Calculations with PBE in Quantum ESPRESSO 7.5 are used to find the biaxial strain in the (0001) plane at which the in-plane stress of Sc2RuBiO6 (R3) equals 3.5 GPa to within 0.3 GPa. Within this work, runs are possible at -1.5, -0.75, +0.75 and +1.5 % and at no other settings.

At -1.5 %, the first run yields -3.3 GPa. It is known that more stretching needs more tensile stress. With the present value too low, the next run therefore uses -0.75 %, which yields -1.6 GPa. Linear estimation from the last two runs gives about +1.50 %. Of the available settings, +1.5 % lies nearest, and it yields 3.3 GPa. Here the tolerance is met, and the search stops after three runs in total.